The aim was to find the biaxial strain in the (100) plane for which W2Mo2Te5Se2S (Cm) has an effective hole mass of 1.54 mₑ, to a tolerance of 0.08 mₑ. Calculations were carried out with r2SCAN+rVV10 in VASP 6.6.1. Runs are available at -1.2, 0, +1.2 and +2.4 % and at no other settings.

We began at 0 %, which yielded 1.30 mₑ. The result lies below the target. To establish the trend, a second point was calculated at −1.2 %, giving 1.68 mₑ. No setting met the tolerance. The target of 1.54 mₑ lies between the results for −1.2 % and 0 %, which are neighbouring settings, but neither result is close enough. The nearer of the two is −1.2 %, with 1.68 mₑ, and linear interpolation between them places the target at about −0.8 %.